### Finding the strain along [010] under uniaxial stress that gives Ba2Bi2Se3O2 (C2/m) the wanted transverse strain

Target for Ba2Bi2Se3O2 (C2/m): a transverse strain of 0.46 %, within 0.04 %. I change the strain along [010] under uniaxial stress and calculate each setting with PBEsol in VASP 6.6.1. Runs are possible at -1.5, -0.75, +0.75 and +1.5 % and at no other setting.

First setting tried: +0.75 %. Result: -0.20 %.

Result is too low. From physics, a crystal that is stretched in one direction usually shrinks across it. Next I ran -0.75 %, and it gave 0.22 %.

The linear estimate from the last two runs is about -1.61 %. I used -1.5 %, the closest setting, and got 0.44 %.

-1.5 % gives 0.44 % and meets the target of 0.46 %. Total: three runs.